We want to find the biaxial strain in the (110) plane at which Sn (I4/mmm) has a strain normal to the plane of -1.494 %, allowing 0.400 % either way. Each run is a calculation with PET-OMat-S in UPET. Runs are available at -2.4, -1.2, +1.2 and +2.4 % and at no other settings.

The first run, at -2.4 %, gives 3.515 %. The result is too high, and a crystal that is stretched in a plane usually gets thinner across it. Following that, we choose +1.2 % for the next run and obtain -1.501 %. That result is close enough to -1.494 %, and we can stop.